The task here is to find the share of B replaced by Ga at which the band gap of BN (P-6m2) comes to 4.8 eV, within 0.2 eV. We answer it by calculation with r2SCAN+rVV10 in VASP. We are restricted to the settings 0, 16.7, 50, 83.3 and 100 %, since these are the only ones for which calculations can be run.

A first calculation at 100 % yields 1.7 eV. Because the opening run used a setting at the end of the range and fell short, every remaining candidate lies on a single side of it. We take 50 % next and obtain 3.2 eV. This is closer, but not yet close enough. Going further in the same direction, to 16.7 %, we obtain 4.0 eV. The direction was right but the distance too small. The next run, at 0 %, gives 4.9 eV. The target of 4.8 eV is thus met within the tolerance, and the search ends. Between the runs, interpolation puts the point where the value is exactly 4.8 eV at about 1.9 %.

Taken together, the runs just described form the sequence shown in the table below.

```
share replaced (%)  band gap (eV)
100                           1.7
50                            3.2
16.7                          4.0
0                             4.9
```